This search determines the strain along [110] under uniaxial stress that brings the mean nearest-neighbour distance of BaMnSb2 (I4/mmm) to 3.0555 Å, within 0.0010 Å. Calculations use SevenNet-0 and are performed in SevenNet 0.13.0. Runs are available only at the following settings: -1.5, -0.75, 0, +0.75 and +1.5 %.

Run 1, at 0 %: 3.0624 Å. As stretching a crystal usually moves its atoms apart, a value that is too high indicates on which side to continue. The next run uses −0.75 % and yields 3.0548 Å. The search is terminated: the tolerance is satisfied after two runs. Interpolation between the runs gives exactly 3.0555 Å at about −0.681 %.